## Selecting from crystals that contain tin by effective hole mass

The aim is to find which of 9 crystals that contain tin has an effective hole mass of 1.4 mₑ, to within 0.1 mₑ. The effective hole mass is calculated for one candidate at a time with PW91 in VASP 6.6.1. For reference, the table below lists the band gap of every candidate from previous calculations.

```
candidate     structure  band gap (eV)
GeSnO4             Cmmm          0.608
Si3SnO8            P2/m          2.759
ZrHfSnO6           P3m1          2.537
Zn2SiSnN4            Pc          1.184
Si7Ge8Sn          P-4m2          0.340
SnPbB2O6            R-3          3.124
Zn4Si2GeSnN8         P1          1.737
Y2TiSnO6            R32          0.907
Cd2SnPb2Se5         R3m          0.427
```

The choice is guided by earlier results for crystals that contain tin: in these, the effective hole mass is mostly larger where the band gap is larger.

1. SnPbB2O6 is tried first and gives 1.9 mₑ.
2. The value is above the target. The next candidate has a smaller band gap: ZrHfSnO6, at 2.537 eV, which gives 1.0 mₑ.
3. A linear estimate from the last two results points to a band gap of roughly 2.798 eV. The closest remaining candidate is Si3SnO8, at 2.759 eV, which gives 1.4 mₑ.

This is the crystal being sought, so the search ends here.